**A search of crystals of three elements for a specified bulk modulus**

This section identifies a crystal among 9 crystals of three elements whose bulk modulus equals 63.03 GPa within 9.00 GPa. Each candidate is calculated in turn with SevenNet-0 in SevenNet.

Earlier calculations provide the mean nearest-neighbour distance of each candidate, listed in the following table.

```
candidate          mean nearest-neighbour distance (Å)
CdHgS2 (P3m1)                                   2.5853
Ti4C3N (Pm-3m)                                  2.1548
TiAl2Ag (I-4m2)                                 2.7623
TaNb3N4 (Imm2)                                  2.1789
BaPbS2 (R-3m)                                   3.0962
Si14GeSn (R3)                                   2.3774
Sc3AlN4 (R-3m)                                  2.1886
Si4Ge5Pb (Imm2)                                 2.4539
Co2PdSi6 (I4/mmm)                               2.3357
```

The choice of candidates follows a trend seen in earlier results for crystals of three elements. In these, a larger mean nearest-neighbour distance usually comes with a lower bulk modulus. We start with CdHgS2 and obtain a bulk modulus of 49.52 GPa. A smaller mean nearest-neighbour distance should raise the result, so we calculate Si4Ge5Pb, with 2.4539 Å, and find 57.21 GPa. The crystal thus meets the target of 63.03 GPa, and no further candidate is needed.